**Tuning the Fermi velocity of MnFePt2 (I-4m2) by strain along [001] under uniaxial stress**

The question is at which strain along [001] under uniaxial stress the Fermi velocity of MnFePt2 (I-4m2) reaches 3.206 ×10⁵ m/s, within 0.009 ×10⁵ m/s. I answer it with PBE calculations in GPAW. For this check, calculations are possible at -1.5, -1, -0.5 and 0 % only, and I cannot add intermediate settings.

A first calculation at 0 % yields 3.283 ×10⁵ m/s. The first run was at the end of the setting range, and its value was too high. With only one direction left, I moved to -1 %, which gave 3.188 ×10⁵ m/s. The target lies between the results at -1 % and 0 %, so I ran -0.5 % next. It gives 3.235 ×10⁵ m/s. Conclusion: no available setting gives 3.206 ×10⁵ m/s within tolerance. The results for -1 % and -0.5 %, which sit next to each other, fall on either side of it. -1 % comes closest with 3.188 ×10⁵ m/s. Interpolating linearly between the two, I expect the target at about -0.81 %.